### Finding the pressure that gives LuH2 (fluorite) a chosen density

The target is a density of 9.6 g/cm³ for LuH2 (fluorite), within 0.1 g/cm³, and the variable to adjust is the pressure. Each run was a calculation with PBEsol in the unnamed code. For this part of the report, the only settings that could be modelled were 0, 2, 4 and 8 GPa.

At 4 GPa, the first calculation gives 10.0 g/cm³. It is known that pressure raises the density. As the result up to this point was too high, this pointed towards 0 GPa, which gave 9.6 g/cm³. Since this is within the tolerance, the search stopped at this point, having taken two runs.